The task is to find which of 17 crystals of four elements has a minimum direct gap of 3.727 eV, within 0.100 eV. We shall calculate the minimum direct gap with G0W0@HSE06 in VASP, taking one candidate after another. Note for beginners: the structures were not relaxed with the same method. That step was done beforehand with r2SCAN.

We can make use of the mean atomic mass, which is known for every candidate and given in this table.

```
candidate           mean atomic mass (u)
InCu2BTe4 (I-4)                    95.39
AlInAsP (P3m1)                     61.92
LaYSc2O6 (P4/mmm)                  41.37
Zn3CdTe2Se2 (P3m1)                 90.21
ZnAg2SnS4 (Ama2)                   66.01
Ga3SbAsP (Cm)                      72.80
LaAl2BiO6 (P4/mmm)                 49.78
TaAlPb2O6 (P4/mmm)                 71.83
AlCdAsSe (R3m)                     73.32
Ca3HfTiO7 (I4mm)                   38.22
Ca3ZrHfO7 (I4mm)                   41.83
BaCaTi2O6 (P4/mmm)                 36.91
CdAg2SnS4 (Ama2)                   71.89
AlGa2In2P5 (R3m)                   55.09
Na2BiSbO4 (C2)                     55.09
ZnBeTeSe (Pmm2)                    70.24
Ba2HfTiO6 (P4mm)                   59.70
```

Among crystals of four elements, a higher mean atomic mass has mostly gone with a smaller minimum direct gap in earlier results, and this helps us decide what to try next.

Our first calculation is for AlCdAsSe, and it gives 2.354 eV.

We are below the target, so we go to AlGa2In2P5, whose mean atomic mass is lower at 55.09 u. This gives 2.074 eV.

This time the rule of thumb fails: AlGa2In2P5 is further from the target than before. So mean atomic mass is not all that counts, and we keep going. Since the value is too low, we look for a lower mean atomic mass. BaCaTi2O6 has 36.91 u, and its result is 3.670 eV.

This is within the tolerance, so this crystal is the one we were looking for.